I wanted to know at which share of Ni replaced by Ru the volume per atom of NiSi2 (fluorite) would come to 14.263 Å³, within 0.090 Å³. This was worked out with PBE calculations in the unnamed plane-wave code. Runs were possible only at the settings 0, 25, 50, 75 and 100 %, so the calculations were limited to these values.

I started at 0 %, which gave 13.485 Å³.
Since the first run had been at the end of the available settings and its value was too low, the remaining candidates all lay on one side. Running 25 % next gave 13.827 Å³.
A linear estimate from the last two runs put the target at about 57 %. The closest setting available was 50 %, and the run there gave 14.256 Å³.
This was within the tolerance of the target, so the search ended.